**The surface energy of films with (110) faces: a screening study**

To identify which of 13 films with (110) faces has a surface energy of 1.2 J/m², within 0.1 J/m², candidates are calculated singly with r2SCAN in VASP 6.6.1.

Earlier calculations give the following values of mean nearest-neighbour distance for the candidates.

\begin{tabular}{lrrr}
\hline
candidate & crystal structure & film & mean nearest-neighbour distance (Å) \\
\hline
MgCuSb(110) & half-Heusler & 8.7 Å & 2.604 \\
HgSe(110) & zinc blende & 13.0 Å & 2.605 \\
Li2InNi(110) & F-43m & 8.7 Å & 2.565 \\
ReMoTe2S2(110) & Imm2 & 5.0 Å & 2.474 \\
SrB6(110) & Pm-3m & 8.9 Å & 1.871 \\
Cs2PtBr6(110) & Fm-3m & 11.3 Å & 2.768 \\
TiO2(110) & P4\_2/mnm & 9.7 Å & 1.889 \\
RhO2(110) & rutile & 6.3 Å & 1.936 \\
AlN(110) & zinc blende & 12.4 Å & 1.853 \\
AuSn(110) & P4/mmm & 19.5 Å & 2.968 \\
ScAlN2(110) & P4/mmm & 6.4 Å & 2.065 \\
LiGaSe2(110) & I-42d & 8.3 Å & 2.389 \\
TaW(110) & Cmme & 6.6 Å & 2.656 \\
\hline
\end{tabular}

Earlier results for films with (110) faces show that a larger mean nearest-neighbour distance mostly comes with a lower surface energy. This trend guides the choice of candidates.

For MgCuSb(110), the first candidate, the surface energy comes out as 0.8 J/m².

With the result too low, the search turns to a smaller mean nearest-neighbour distance. LiGaSe2(110), with 2.389 Å, gives 0.5 J/m².

For LiGaSe2(110), the result departed from the target, in contrast to the expected trend. This shows that the mean nearest-neighbour distance alone does not decide the result. The search continues. Since the value falls short of the target, a crystal with a smaller mean nearest-neighbour distance is chosen next. This is ScAlN2(110), at 2.065 Å, which gives 1.1 J/m².

The result agrees with the target of 1.2 J/m² within the tolerance. The search ends with this crystal.